The search concerns BaSrW2O8 (I-4) and asks which biaxial strain in the (001) plane brings its density to 6.04 g/cm³, within 0.01 g/cm³. The answer is obtained from LAK calculations in VASP 6.6.1. Calculations are available only at 0, +0.75, +1.5 and +2.25 %.

Initially, a run is made at 0 %. It returns 6.18 g/cm³.

Stretching a crystal usually lowers its density, as is known. As the value so far is too high, the search continues with +0.75 %, which produces 6.14 g/cm³.

A linear estimate from the last two runs places the target at about +2.62 %. The run is made at +2.25 %, the nearest available setting, and gives 6.04 g/cm³.

This is within the tolerance of the target, and the search ends here.